We want the biaxial strain in the (0001) plane at which Ca3WO6 (R-3) has a strain normal to the plane of -2.29 %, to within 0.20 %. To find it we run CHGNet 0.3.0 in the chgnet package at several settings. Only -2, -1, +1 and +2 % are available as settings for a run.

We start at -1 % and get 1.20 %.

The value so far is too high. Since a crystal that is stretched in a plane usually gets thinner across it, the next setting to try is +2 %, which gives -2.35 %. That meets the target of -2.29 % within the tolerance, so no further runs are needed.